The aim is to find, among 12 sheets that contain iodine, a crystal whose minimum direct gap is 2.08 eV within 0.08 eV. Each candidate is calculated in turn with PBE+D3(BJ) in GPAW 26.7.0.

For each candidate, the mean nearest-neighbour distance has been calculated before. These values are summarised in the table that follows.

| candidate | form | mean nearest-neighbour distance (Å) |
|---|---|---|
| CdGeI4 | single layer | 3.004 |
| MgIBr | single layer | 2.777 |
| AgI | single layer | 2.907 |
| Sb2IBrO2 | single layer | 2.584 |
| AlCuI4 | 3 layers | 2.752 |
| Cd2AsI | single layer | 2.680 |
| Tl2Pt4Bi3I3 | single layer | 2.766 |
| Bi2I5Br | single layer | 3.022 |
| PbI2 | 3 layers | 3.240 |
| CdI2 | turned 180°, I over I | 2.999 |
| ZrPI | 2 layers | 2.697 |
| Sb2I3Cl3 | 2 layers | 2.818 |

Among sheets that contain iodine, a larger mean nearest-neighbour distance mostly goes with a larger minimum direct gap. This is known from earlier results. We use it to choose the next candidate.

The first candidate is CdGeI4, with a minimum direct gap of 2.45 eV. The result is above the target. A smaller mean nearest-neighbour distance is chosen next: AgI, with 2.907 Å, which gives 2.03 eV. The result agrees with the target of 2.08 eV within the tolerance. This crystal is the one looked for.